Which of the crystals of space group P4/mmm has the wanted transverse speed of sound

Which of 11 crystals of space group P4/mmm has a transverse speed of sound of 3.365 km/s, to within 0.100 km/s? I answer it with PBEsol in the unnamed plane-wave code, one candidate after another. We already have the volume per atom for every candidate from earlier calculations. They are:

| candidate | volume per atom (Å³) |
|---|---|
| ThSc | 27.2 |
| MnCo | 10.1 |
| La2CuPd | 23.3 |
| Ti3NbN4 | 9.6 |
| Ti2SnPbO6 | 11.9 |
| ZrHfAsC | 16.1 |
| SrTi2PbO6 | 11.9 |
| SnSF2 | 21.1 |
| Ti2TaBi | 18.4 |
| HfNbGe2 | 18.4 |
| Ta2IrW | 16.2 |

For crystals of space group P4/mmm, earlier results show the transverse speed of sound mostly falling as the volume per atom rises. I use this to pick the next candidate.

My first calculation is for SnSF2 and gives 2.967 km/s.

The value is too low. Next is Ti2TaBi, with a smaller volume per atom of 18.4 Å³, and it gives 2.500 km/s.

Against the rule of thumb, Ti2TaBi takes me further from the target. Clearly more than the volume per atom matters. Since the result lies below the target, I pick ZrHfAsC, whose volume per atom is smaller at 16.1 Å³. It gives 3.417 km/s.

That is within the tolerance, so this is the crystal the search was for.